**Searching among crystals that contain phosphorus for a chosen volume per atom**

This section searches 12 crystals that contain phosphorus for one with a volume per atom of 15.978 Å³, to within 0.800 Å³. Candidates are calculated one at a time with PET-MAD-S 1.6 in UPET. The known values of the mean atomic mass for the candidates are collected in the following table.

```json
[
  {"candidate": "Zn6As3P", "structure": "R-3m", "mean atomic mass (u)": 64.8},
  {"candidate": "PdP2", "structure": "Pa-3", "mean atomic mass (u)": 56.1},
  {"candidate": "Mg2GeSnAs2P2", "structure": "C2", "mean atomic mass (u)": 56.5},
  {"candidate": "B4PN3", "structure": "Cm", "mean atomic mass (u)": 14.5},
  {"candidate": "LiYCu2P2", "structure": "P-3m1", "mean atomic mass (u)": 47.5},
  {"candidate": "Hf3Ru3As2P", "structure": "P-6", "mean atomic mass (u)": 113.3},
  {"candidate": "Al2GaIn2B3P8", "structure": "Pm", "mean atomic mass (u)": 39.6},
  {"candidate": "B4PN3", "structure": "P-43m", "mean atomic mass (u)": 14.5},
  {"candidate": "Al3In3Sb4P2", "structure": "P3m1", "mean atomic mass (u)": 81.2},
  {"candidate": "Al3In2P4N", "structure": "R3m", "mean atomic mass (u)": 44.8},
  {"candidate": "ZnSn5BiAsP2", "structure": "Amm2", "mean atomic mass (u)": 100.5},
  {"candidate": "AlB3As2P2", "structure": "R3m", "mean atomic mass (u)": 33.9}
]
```

The choice was guided by a trend seen in earlier results for crystals that contain phosphorus, namely that a higher mean atomic mass mostly comes with a larger volume per atom. For ZnSn5BiAsP2, the first candidate, the volume per atom is 27.398 Å³. Since the result lies above the target, the next candidate should have a lower mean atomic mass. This is LiYCu2P2, with 47.5 u, and its calculation gives 14.979 Å³. The last two results define a straight line that reaches the target at a mean atomic mass of about 51.8 u. Of the candidates not yet calculated, PdP2 (56.1 u) is closest, and its result is 15.793 Å³. This value meets the target within the tolerance, so this crystal is the one being looked for.